### Determination of the strain along [100] under uniaxial stress at which Si5Sn (I-4m2) attains a specified mean nearest-neighbour distance

The task is to find the strain along [100] under uniaxial stress at which Si5Sn (I-4m2) has a mean nearest-neighbour distance of 2.4095 Å, to within 0.0009 Å. The answer is sought through MACE-MPA-0 calculations in MACE. The settings open to calculation are restricted to -3.6, -2.4, -1.2 and 0 %.

The initial run is made at −3.6 % and gives 2.4031 Å.

It is known that stretching a crystal usually moves its atoms apart. With the current value too low, the appropriate next setting is therefore −1.2 %, giving 2.4154 Å.

The straight line through the two most recent results meets the target at about −2.4 %. The nearest possible setting is −2.4 %, and it gives 2.4094 Å.

The setting −2.4 % gives 2.4094 Å, which meets the target. In all, three runs were needed.